**Which of the crystals that contain germanium meets the minimum direct gap requirement**

Goal: pick, from 13 crystals that contain germanium, a crystal with a minimum direct gap of 0.68 eV within 0.10 eV. The minimum direct gap comes from r2SCAN+rVV10 runs in VASP, one candidate at a time.

For each candidate, the mean nearest-neighbour distance is known from earlier calculations and appears in the following table.

| candidate | structure | mean nearest-neighbour distance (Å) |
|---|---|---|
| TiGeO3 | cubic perovskite | 2.08 |
| Ge2Sn2Te2SeS | Pm | 2.65 |
| SiGe5 | P3m1 | 2.42 |
| GeICl | Pnma | 2.50 |
| ZrHfGe2O8 | I-4m2 | 1.82 |
| Sc2Ge2Te5 | P-3m1 | 2.91 |
| SiGeSnO6 | P2 | 1.69 |
| GeSnSe2 | Pm | 2.63 |
| Ge2As2Te5 | P-3m1 | 2.89 |
| Ge2CO2 | I-4m2 | 1.84 |
| GeBi2Sb2Se7 | P3m1 | 2.84 |
| GeSe | R3m | 2.64 |
| MgTiGe2O5 | P3m1 | 1.96 |

The choice draws on earlier results for crystals that contain germanium: where the mean nearest-neighbour distance is larger, the minimum direct gap is mostly smaller. The first candidate is GeICl, with a minimum direct gap of 2.76 eV. Above target. Next comes Sc2Ge2Te5, with a larger mean nearest-neighbour distance (2.91 Å), and the result is 0.78 eV. That result matches the target within the tolerance, and this crystal is the one the search looks for.